# Finding the share of Al replaced by In at which Al2O3 (R-3c) reaches a set lattice parameter a

Target: a lattice parameter a of 4.7641 Å, within 0.0400 Å, for Al2O3 (R-3c). Setting varied: share of Al replaced by In. Method: PBEsol in VASP. Only the settings 0, 25, 50, 75 and 100 % can be computed.

A first calculation at 25 % returns 4.9645 Å. One run cannot show the direction for a value above the target. A run at 75 % is added and gives 5.3369 Å. The change went the wrong way, so the next run is at 0 %, on the opposite side, yielding 4.7746 Å. That result meets the target of 4.7641 Å within the tolerance. The search stops after three runs.